Using MACE-MPA-0 in MACE 0.3.16, the Debye temperature was calculated for one candidate at a time, to find which of 8 crystals that contain aluminium reaches 291.5 K, within 10.0 K.

For reference, here is the mean nearest-neighbour distance of every candidate, taken from previous calculations.

| candidate | mean nearest-neighbour distance (Å) |
|---|---|
| Al3InO6 (R-3) | 1.9102 |
| Al2NiS4 (C2/m) | 2.3780 |
| Zr2TaAlW4 (P4/mmm) | 2.8270 |
| Al2CuPt (P2/m) | 2.6106 |
| Al3CoNiPt (C2/m) | 2.4951 |
| Al2GeSnO6 (R3) | 1.9565 |
| Al5As2P3 (R3m) | 2.4036 |
| Hf3V2Al3 (P6_3/mcm) | 2.7062 |

Earlier data on crystals that contain aluminium point the way here. Those with a larger mean nearest-neighbour distance mostly show a lower Debye temperature.

The search begins with Zr2TaAlW4, which gives 229.4 K.

The value falls short, which points to a crystal with a smaller mean nearest-neighbour distance. Next is Hf3V2Al3 (2.7062 Å), giving 285.2 K.

That settles it. This crystal is the one looked for, after two runs in total.